This search aimed to find, among 8 sheets that contain selenium, one whose interlayer binding energy came within 0.01 J/m² of 0.19 J/m². Each candidate was calculated in turn with r2SCAN+D3(BJ) using GPAW. The table below lists the layer spacing of the candidates, as obtained in earlier calculations.

| candidate | form | layer spacing (Å) |
|---|---|---|
| Bi2TeSe2 | turned 180°, Se over Se | 11.0019 |
| GaInTeSe | turned 180°, Te over a hollow | 8.4469 |
| In2SeS | parallel, S over Se | 9.0423 |
| Ga2TeSe | parallel, Te over a hollow | 8.2486 |
| GaInSeS | parallel, Se over S | 8.7893 |
| SnSeS | parallel, S over Se | 6.8418 |
| HfSeS | turned 180°, Se over Hf | 6.1466 |
| SnSe2 | turned 180°, Se over Se | 7.0349 |

For sheets that contain selenium, a larger layer spacing had mostly coincided with a lower interlayer binding energy in earlier results, so candidates were selected with this in mind.

First, GaInSeS was calculated, with a result of 0.16 J/m².

The result was too low. A candidate with a smaller layer spacing was therefore chosen, Ga2TeSe at 8.2486 Å, and it gave 0.25 J/m².

From the last two results, a straight line suggested a layer spacing of about 8.6091 Å. Among those left, GaInTeSe was nearest at 8.4469 Å, and its result was 0.24 J/m².

The closest value obtained was 0.16 J/m², for GaInSeS. The results up to that point, read together with the rule used to choose candidates, indicated that the wanted crystal would have a layer spacing between 8.4469 Å and 8.7893 Å. Because no remaining candidate had a layer spacing within that range, the search was concluded after three runs without a match.